We have 10 crystals that contain indium. We want one with a Debye temperature of 218.76 K, give or take 10.00 K. Each candidate is calculated separately with PET-MAD-S 1.6 in UPET 0.3.1.

Earlier calculations already give the volume per atom for each candidate. The table shows them.

```
candidate    structure  volume per atom (Å³)
LiTa2InN4        I-4m2                 10.62
AlGa3InSb5         R3m                 30.22
LiIn2BiSe2       I-4m2                 30.01
InPt3       Cu3Au type                 16.19
InCuTe2           R-3m                 24.78
In5Sb3As2          R3m                 32.25
Ga2InSb3          P3m1                 30.95
AlIn3SbAs3        P3m1                 28.50
Ti6AlInC2        Fm-3m                 14.80
Ca2InAg           Amm2                 28.52
```

Earlier results for crystals that contain indium show a trend. Those with a larger volume per atom mostly have a lower Debye temperature. We use this to guide the choice.

1. First up is In5Sb3As2, which gives 203.71 K.
2. The result is too low, so the next volume per atom should be smaller. Ga2InSb3 has 30.95 Å³. It gives 223.82 K.

That is close enough to the target. This crystal is the one, and it took two runs to find.